# AlInAs2 (R3m): finding the biaxial strain in the (0001) plane for a given phonon-limited electron mobility at 300 K normal to the strained plane

Target: a phonon-limited electron mobility at 300 K normal to the strained plane of 2817.7 cm²/(V s) for AlInAs2 (R3m), within 60.0 cm²/(V s). Variable: biaxial strain in the (0001) plane. Method: PBEsol in Quantum ESPRESSO. For the mobility, the bands were fitted to HSE06 in VASP, and the electron–phonon couplings come from a GGA in Quantum ESPRESSO. The set of possible settings is fixed. It consists of -1, 0, +1 and +2 %.

Start at 0 %. Result: 1813.8 cm²/(V s).

This is too low. One run does not show the direction. A second run at +2 % gives 2816.3 cm²/(V s). This lies within the tolerance. The search ends.